Using PBE in CP2K, the electron affinity of 10 films that contain oxygen is calculated one candidate at a time until one lies within 0.20 eV of 1.87 eV.

Earlier calculations give the band gap for every candidate, as shown in the following table.

```
candidate      crystal structure                     film  band gap (eV)
KLaTi2O6(100)              I-42m                   11.1 Å            2.3
CaWO4(001)                I4_1/a                    5.8 Å            4.4
AlInO3(11-20)                R3m                    6.6 Å            1.5
CdGeSnO4(010)                  –  10 Å, Ge at the surface            1.5
HfO2(100)               P4_2/nmc                   12.4 Å            3.7
LaCuO2(11-20)               R-3m                    9.5 Å            2.0
SnSiO4(010)                 Cmmm                   12.9 Å            1.2
TiSiO4(010)                 Cmmm                   12.7 Å            1.1
MgGeO3(001)                 C2/m                   11.5 Å            1.2
ZnWO4(001)                  P2/c                    5.0 Å            3.9
```

Earlier results for films that contain oxygen show that those with a larger band gap mostly have a smaller electron affinity. This trend guides the choice of candidates.

For the first candidate, CdGeSnO4(010), the electron affinity comes out as 4.67 eV.

Being above the target, this calls for a larger band gap. HfO2(100), at 3.7 eV, gives 1.85 eV.

This crystal satisfies the tolerance and is the one looked for, and the search concludes after two runs.